At what biaxial strain in the (010) plane does the density of SiGeSnO6 (P1) come to 3.937 g/cm³, within 0.004 g/cm³? The runs below, done with PET-MAD-S 1.6 in UPET 0.3.1, answer this. I should say that runs are possible at 0, +0.8, +1.6 and +2.4 % and at nothing in between.

The first run was at 0 %, with a result of 4.001 g/cm³.

The value so far is too high. Since stretching a crystal usually lowers its density, the next setting belongs on the side that corrects this, so I tried +1.6 %, which gives 3.937 g/cm³. That meets the target within the tolerance, so there was no need to go further. In all, the search used two runs.